# Finding the pressure that gives CdPbSeS (R3m) a chosen volume per atom

At what pressure does the volume per atom of CdPbSeS (R3m) reach 22.59 Å³, within 0.06 Å³? We answer this with calculations using revPBE+D3(BJ) in Quantum ESPRESSO. Only the following settings are available for runs: 0, 1, 2 and 4 GPa.

We begin at 2 GPa and obtain 23.20 Å³. At this stage the value is too high. Physics helps with the next step: pressure lowers the volume per atom. We therefore choose 4 GPa, which gives 22.61 Å³. The value falls within the tolerance, so no further runs are needed. In all, the search took two runs.